The task is to find the biaxial strain in the (001) plane at which the minimum optical phonon frequency of Si5C3 (P-43m) reaches 242.91 cm⁻¹, within 0.40 cm⁻¹. Calculations with PBE in GPAW answer it. Only -3, -1.5, 0, +1.5 and +3 % can be used. Other settings are not available for runs.

The search starts at 0 %. The result is 245.45 cm⁻¹. The value is too high. With only one run, the right direction is unclear. The second run, at -3 %, gives 238.33 cm⁻¹. A linear estimate from the last two runs points to about -1.1 %. The closest setting that can be used is -1.5 %. The result there is 242.82 cm⁻¹. The result meets the target of 242.91 cm⁻¹ within the tolerance. The search stops after three runs.